## Which biaxial strain in the (0001) plane gives Pt3Ru5 (P-6m2) the density of states near the Fermi level we want?

The task is to find the biaxial strain in the (0001) plane at which Pt3Ru5 (P-6m2) has a density of states near the Fermi level of 1.18 states/eV per atom, within 0.01 states/eV per atom. I use vdW-DF-C09 in SIESTA 5.4.2 for the calculations. Before these calculations, I relaxed the crystal structures with a different method, r2SCAN. Keep in mind that the calculations cover just -2, -1, 0, +1 and +2 %. Values in between were not computed.

I begin with 0 %, which yields 1.12 states/eV per atom. The value is below the target. With a single run I cannot tell the direction, so I try −1 % next and get 1.09 states/eV per atom. A straight line through the last two runs reaches the target at about +2.0 %. The nearest setting available is +2 %, and it gives 1.18 states/eV per atom. That is within the tolerance, which ends the search.